The question addressed here is which of 12 crystals that contain aluminium reaches a Young's modulus of 227.77 GPa, with a tolerance of 6.00 GPa. It is answered by calculating the Young's modulus with SevenNet-0 in SevenNet 0.13.0, candidate by candidate.

For each candidate, the mean nearest-neighbour distance is available from earlier work and appears in the table below.

| candidate | structure | mean nearest-neighbour distance (Å) |
|---|---|---|
| ZnAlFe2Co4 | P4/mmm | 2.478 |
| NbAl4C4 | P-3m1 | 2.028 |
| Al3CoNiRu | P4mm | 2.509 |
| AlInAsP | Pmn2_1 | 2.468 |
| AlGa2Sb3 | P3m1 | 2.692 |
| Al2GaSb2As | P3m1 | 2.572 |
| Al3CoRh2 | P-3m1 | 2.542 |
| Al3GaSb2As2 | Pm | 2.525 |
| Mg10AlBi | C2 | 3.103 |
| Y2AlInO6 | R3 | 2.036 |
| Al2RuMo5 | P-4m2 | 2.542 |
| AlGa3Sb2As2 | Pmm2 | 2.557 |

The search is guided by earlier results for crystals that contain aluminium: in these, a larger mean nearest-neighbour distance is mostly accompanied by a lower Young's modulus.

The first candidate is AlInAsP, whose Young's modulus comes out as 69.44 GPa. This lies below the target. With its smaller mean nearest-neighbour distance of 2.028 Å, NbAl4C4 is calculated next and gives 224.06 GPa. With this result inside the tolerance, the crystal sought has been found after two runs.